The aim is to find, among 10 crystals that contain zinc, one with a minimum direct gap of 1.5 eV to within 0.1 eV. Each candidate is calculated in turn with PBE+U in VASP 6.6.1. All crystals entered the calculations in structures previously relaxed with PBE.

The known mean atomic mass of all candidates is listed in the following table.

| candidate | structure | mean atomic mass (u) |
|---|---|---|
| Li2Zn2AsP | R3m | 41.8 |
| ZnSnO3 | C2/m | 46.4 |
| MgZnO2 | Cmmm | 30.4 |
| ZnSiO3 | C2/m | 28.3 |
| ZnGeP2 | Pna2_1 | 50.0 |
| ZnGeAs2 | Pna2_1 | 72.0 |
| MgZnSeS | P3m1 | 50.2 |
| MgZnO2 | Pmn2_1 | 30.4 |
| ZnGeO3 | C2/m | 37.2 |
| Zn2As2O7 | C2/m | 35.7 |

The choice is guided by earlier results for crystals that contain zinc: where the mean atomic mass is higher, the minimum direct gap is mostly smaller.

The calculation for MgZnO2 (Pmn2_1), the first candidate, yields a minimum direct gap of 2.3 eV. The result exceeds the target. We move to a higher mean atomic mass and take Li2Zn2AsP (41.8 u), which yields 1.2 eV. Linear estimate from the last two results: a mean atomic mass of about 38.7 u. The nearest remaining candidate, ZnGeO3 at 37.2 u, gives 1.5 eV. This is within the tolerance, so this crystal is the one sought.